Among 8 crystals of space group R-3m, we search for one with a density of states near the Fermi level of 0.22 states/eV per atom, within 0.01 states/eV per atom. Candidates are calculated one at a time with optPBE-vdW in VASP 6.6.1.

Earlier calculations provide the volumes per atom below for the candidates.

```
candidate  volume per atom (Å³)
SiSn                       28.2
TiAlN2                      9.1
CdSiN2                     16.1
TiMoN2                     10.0
TiNbN2                     10.3
TiVN2                       9.2
CdGeN2                     17.0
CuAuO2                     14.9
```

Among crystals of space group R-3m, a larger volume per atom has mostly gone with a lower density of states near the Fermi level in earlier results. The search uses this as a guide.

1. The first candidate is TiMoN2, with a density of states near the Fermi level of 0.58 states/eV per atom.
2. This is too high, so a crystal with a larger volume per atom is next: SiSn, at 28.2 Å³. It gives 0.22 states/eV per atom.

This is within tolerance of the target, 0.22 states/eV per atom, so this crystal is the one sought. The search took two runs.